We search 13 crystals that contain silver for one with an effective electron mass of 0.62 mₑ, within 0.02 mₑ, computing candidates one by one with PBE in GPAW 26.7.0. Structural relaxation was done separately, with PBEsol. Known values of the band gap, taken from earlier calculations, are given for all candidates in the table.

| candidate | structure | band gap (eV) |
|---|---|---|
| Ag5IBrCl3 | Imm2 | 0.71 |
| NaAgCl2 | P-3m1 | 1.62 |
| K4AgAuSbAs | Cm | 1.09 |
| Ag2SeBr6 | Fm-3m | 0.87 |
| Ag6AsPS8 | Pm | 0.58 |
| AlAgAs2P2 | C2 | 0.97 |
| MnCdAg2Cl6 | R3 | 1.46 |
| LiAl4Ag3O8 | C2 | 1.34 |
| K5AgS3 | P-62m | 1.18 |
| LiAgH2 | R-3m | 0.30 |
| NaLi2AgH8N4 | C2 | 2.33 |
| Al3Cu2AgO6 | C2/m | 1.76 |
| TaNbAg2O6 | R3 | 1.64 |

Earlier results for crystals that contain silver show that those with a larger band gap mostly have a larger effective electron mass. This guides the choice of candidates. We start with LiAgH2, which gives 0.04 mₑ. The value lies below the target. Next is Al3Cu2AgO6, whose band gap of 1.76 eV is larger, and it gives 0.63 mₑ. With this result, the crystal that was looked for is found after two runs.